The question was which of 13 films that contain zinc had a minimum direct gap of 3.6 eV, within 0.1 eV. It was answered by r2SCAN calculations in the unnamed code, one candidate after another. Earlier calculations had already given the mean nearest-neighbour distance for every candidate, as shown in the following table.

```
candidate	crystal structure	film	mean nearest-neighbour distance (Å)
ZnSe(11-20)	R3m	10.0 Å	2.4058
Mg2ZnSe2S(100)	Cmc2_1	18.5 Å	2.4262
ZnSnO3(001)	C2/m	11.8 Å	1.9447
ZnTe(11-20)	P6_422	11.4 Å	2.6202
Mg2ZnHgO4(010)	Amm2	12.0 Å	1.9670
MgZnO2(11-20)	R-3m	6.0 Å	1.9902
ZnS(11-20)	wurtzite	3.8 Å	2.2441
ZnInAsTe(11-20)	R3m	8.6 Å	2.5226
Sr2ZnAsP(100)	Cmc2_1	6.3 Å	2.6412
MgZn2P2(11-20)	P-3m1	5.9 Å	2.4340
BaZnF4(010)	Cmc2_1	21.8 Å	2.1014
MgZn2O3(010)	Imm2	9.8 Å	1.9193
Zn2GeSnAs4(100)	I-4	11.5 Å	2.4466
```

The choice of the next candidate was guided by earlier results for films that contain zinc: in these, a larger mean nearest-neighbour distance was mostly found together with a smaller minimum direct gap.

1. The search started from ZnInAsTe(11-20), which gave 1.4 eV.
2. Since the value was too low, BaZnF4(010) was calculated next, as its mean nearest-neighbour distance of 2.1014 Å was smaller. The result was 5.4 eV.
3. A linear estimate from the last two results placed the target near a mean nearest-neighbour distance of 2.2909 Å. The closest remaining candidate was ZnS(11-20), at 2.2441 Å, which gave 3.6 eV.

The search ended here, since this crystal was the one being looked for.